The question here is at which share of Si replaced by Sn the effective hole mass of TiSi3O8 (P3m1) comes within 0.200 mₑ of 2.352 mₑ. I answered it with optB88-vdW calculations in SIESTA 5.4.2. For the structures I relied on a prior relaxation with r2SCAN. Only the settings 0, 33.3, 66.7 and 100 % are open to calculation here.

At 100 %, the first run gives 3.344 mₑ. The first run was at an extreme setting and gave a value that was too high. Only settings on one side of it remain, so I continued with 33.3 %, which gives 1.691 mₑ.

Taking the last two runs and joining them by a straight line gives about 60 % for the target. Running 66.7 %, the closest available, gives 2.777 mₑ. Neither 33.3 % nor 66.7 % gives a result within the tolerance, although 2.352 mₑ lies between the two, and no setting lies between them. I report 66.7 % as the closest, at 2.777 mₑ. A straight line through both results meets 2.352 mₑ at about 54 %.